Among 11 films that contain selenium, a crystal with an electron affinity of 3.804 eV ± 0.020 eV is sought. Candidates are calculated one by one with r2SCAN in VASP. The crystal structures were relaxed beforehand with PBE.

The band gap of each candidate, known from earlier calculations, is listed below.

```
candidate          crystal structure                     film  band gap (eV)
Mg3Zn3Se5S(010)                   Cm                   18.5 Å          2.503
HgCdSe2(11-20)                  P3m1                    4.4 Å          2.014
Zn3TeSe2(10-10)                    –  10 Å, Te at the surface          1.508
GeSnSe2(11-20)                   R3m                    8.2 Å          1.063
LiCrSeS(11-20)                   R3m                    7.2 Å          0.376
Cd5Te3Se2(110)                     –  12 Å, Se at the surface          1.369
Si5Se2O8(001)                      –   9 Å, Se at the surface          2.833
Ge2SnTeSe2(11-20)               P3m1                    6.2 Å          0.779
Sb4Te5Se(010)                   C2/m                    8.5 Å          1.020
GaCuSeS(010)                      Cc                   11.7 Å          1.279
Bi2Se3(100)                     Pnma                   11.7 Å          1.276
```

Trend for films that contain selenium from earlier results: larger band gap, mostly smaller electron affinity. The search follows this trend. The first candidate is GeSnSe2(11-20). Its electron affinity comes out as 3.951 eV. The result is too high. Cd5Te3Se2(110), with a larger band gap of 1.369 eV, follows and gives 4.308 eV. With Cd5Te3Se2(110) the result moved away from the target. The dependence on band gap is only approximate, and further candidates are tried. Since the result exceeds the target, the search turns to Mg3Zn3Se5S(010), whose band gap is larger, at 2.503 eV. Its result is 3.803 eV. This meets the target within the tolerance, and the search among the crystals ends here.